**Matching a wanted density for ZrTaNbN3 (Amm2) by adjusting the strain along [100] under uniaxial stress**

Find the strain along [100] under uniaxial stress for which the density of ZrTaNbN3 (Amm2) is 10.053 g/cm³, to within 0.007 g/cm³. The density comes from PET-OMat-S calculations in UPET. The available settings are -1.5, -0.75, 0, +0.75 and +1.5 %. There are no runs at any other setting.

Starting point: −1.5 %, which gives 10.123 g/cm³.

Current value: too high. The physics says that stretching a crystal usually lowers its density, so the next setting is 0 %, and it yields 10.050 g/cm³. That meets the target of 10.053 g/cm³ within the tolerance, which ends the search.